The task is to find the pressure at which the density of Na3LiZn2S4 (Imm2) reaches 3.49 g/cm³, within 0.05 g/cm³. Calculations with PBEsol in VASP answer it. Only 0, 5, 10 and 20 GPa can be used. Other settings are not available for runs.

At 20 GPa, the first calculation gives 3.84 g/cm³. The value so far is too high. It is known that pressure raises the density. The next setting is therefore 10 GPa. It gives 3.46 g/cm³.

That is close enough to 3.49 g/cm³. No further runs are needed. Interpolated between the runs, the value would be exactly 3.49 g/cm³ at about 10.79 GPa.